Which of 12 crystals of space group R-3m that contain gallium has a mean nearest-neighbour distance of 2.74 Å, within 0.03 Å, is settled here by calculating the candidates one after another with PBEsol in GPAW.

For all candidates, the known mean atomic mass is given in the following table.

```
candidate   mean atomic mass (u)
GaCuF4                        35
Cs2NaGaCl6                    57
CsGa7                         78
Li4GaIn2Bi                    67
Li3Ga2                        32
Ga2TeSe                       87
MnGa2Pt4Re                   145
Ga                            70
YGaN2                         47
Cs2LiGaCl6                    56
ZnAlGa                        54
GaB12C2                       15
```

The choice of the next candidate draws on earlier results for crystals of space group R-3m that contain gallium: there, a higher mean atomic mass mostly accompanies a larger mean nearest-neighbour distance.

Starting with Ga, the calculation gives 2.53 Å. With the value too low, Ga2TeSe follows, having a higher mean atomic mass of 87 u. It gives 2.78 Å. The last two results, joined by a straight line, point to a mean atomic mass of about 84 u. With 78 u, CsGa7 comes closest of the remaining candidates. Its result is 2.72 Å. Since the result is close enough to the target of 2.74 Å, this is the crystal sought, found after three runs.